**The strain normal to the plane of Si (Ia-3) as a function of biaxial strain in the (001) plane**

At which biaxial strain in the (001) plane does the strain normal to the plane of Si (Ia-3) reach -0.56 %, within 0.10 %? This is answered here by calculations with PBE in GPAW 26.7.0. For reference, the available settings are -2, -1, +1 and +2 %, and no others.

At +2 %, the first calculation yields -1.04 %. The value so far is too low. Since a crystal that is stretched in a plane usually gets thinner across it, the next run moves to +1 %, which gives -0.57 %. This falls within the tolerance, so the search is complete.